Using HSE06@PBE in GPAW, we calculate the minimum direct gap of 12 crystals of four elements in sequence until one reaches 0.850 eV within 0.200 eV. These calculations start from structures relaxed with r2SCAN. Known values of mean atomic mass for the candidates are as follows.

| candidate | mean atomic mass (u) |
|---|---|
| Y2ZnP2Br2 (R3m) | 66.42 |
| Mg3Zn2Pb3S8 (C2/m) | 67.61 |
| Ca8MgCdSe10 (P3m1) | 62.35 |
| BaSr2Zr3O9 (P4/mmm) | 48.68 |
| Zn4AlInO7 (P6_3/mmc) | 39.64 |
| Zr2SbAs3S12 (Pm) | 50.76 |
| GeSnTeS (R3m) | 87.75 |
| SrAgHS (P4/nmm) | 57.14 |
| RbAlSiO4 (P6_3) | 29.22 |
| ZnAl2GeN4 (Pm) | 31.00 |
| SrAl2SnO6 (I-42m) | 35.63 |
| BaMgTe2O7 (Ama2) | 48.08 |

Earlier results for crystals of four elements show that a higher mean atomic mass mostly goes with a smaller minimum direct gap, which guides the choice of candidates.

First, SrAl2SnO6 is calculated, yielding 2.489 eV. Since the value lies above the target, we choose Zr2SbAs3S12, a crystal with a higher mean atomic mass (50.76 u). It returns 1.936 eV. Too high: the next candidate needs a higher mean atomic mass. Ca8MgCdSe10, at 62.35 u, yields 1.987 eV. The rule of thumb fails for Ca8MgCdSe10, whose result moved away from the target. The mean atomic mass alone does not decide the outcome. To lower the result, the search moves to a higher mean atomic mass with Mg3Zn2Pb3S8 (67.61 u), which gives 2.046 eV. Contrary to the expected trend, Mg3Zn2Pb3S8 moves the result away from the target. The mean atomic mass is clearly not the whole story. To lower the result, the search moves to a higher mean atomic mass with GeSnTeS (87.75 u), which gives 0.732 eV. This is the crystal sought, and the search ends after five runs.